### Finding the biaxial strain in its plane at which AgBiP2Se6 (single layer) reaches a target band gap

At which biaxial strain in its plane does the band gap of AgBiP2Se6 (single layer) reach 1.50 eV, within 0.01 eV? We answer this with PBE calculations in the unnamed code. The choice is limited to -3, -1.5, 0, +1.5 and +3 %. A run at a setting in between is not possible.

The first setting is 0 %. It gives 1.44 eV.

This lies below the target. A second run at -1.5 % shows the direction. It gives 1.50 eV.

The value matches 1.50 eV within the tolerance, and no further run is needed.